We look for the pressure that brings the lattice parameter c of ZnSiN2 (P-6m2) to 5.354 Å, with a tolerance of 0.010 Å, using r2SCAN+rVV10 calculations in VASP. The runs are restricted to 0, 1.5, 3 and 6 GPa, and no other settings can be used.

The first run, at 0 GPa, gives 5.441 Å.

The value so far is too high. Since pressure usually shortens the lattice parameters, the next setting should be 1.5 GPa, which gives 5.353 Å. As this falls within the tolerance, we stop the search, having made two runs in total.